Calculations with GFN1-xTB in tblite are used to determine the biaxial strain in the (001) plane at which the band gap of Si2GeN4 (P2_1/m) equals 3.61 eV, within a tolerance of 0.01 eV. Runs are available at -1.6, -0.8, 0, +0.8 and +1.6 % and at no other settings.

The first run, at 0 %, gives 3.69 eV.

This is too high. Since a single run does not show in which direction to proceed, a second run is made at +0.8 %. It gives 3.61 eV. This result lies within the tolerance of the target, and the search ends here.